### Target band gap within a set of crystals with the zinc-blende structure

Which of 9 crystals with the zinc-blende structure has a band gap of 0.96 eV, within 0.10 eV? We calculate the band gap for one candidate at a time, with HSE06 in the unnamed plane-wave code. Before these calculations, all structures had been relaxed with PBEsol.

The mean atomic mass of each candidate is already known:

| candidate | mean atomic mass (u) |
|---|---|
| CuCl | 49.50 |
| TiC | 29.94 |
| ZnTe | 96.49 |
| InSb | 118.29 |
| AlP | 28.98 |
| AlN | 20.49 |
| MgO | 20.15 |
| CdTe | 120.00 |
| HfC | 95.25 |

Earlier results for crystals with the zinc-blende structure show that those with a higher mean atomic mass mostly have a smaller band gap. This guides the choice.

We start with TiC. Its band gap comes out as 1.10 eV. Since the value is too high, we pick CuCl, whose mean atomic mass is higher at 49.50 u. The result is 2.46 eV. CuCl goes against the expected trend and lands further from the target, so more than mean atomic mass matters here. The search continues. Since the value is too high, we pick HfC, whose mean atomic mass is higher at 95.25 u. The result is 0.92 eV. This is the crystal that was looked for, and the search ends.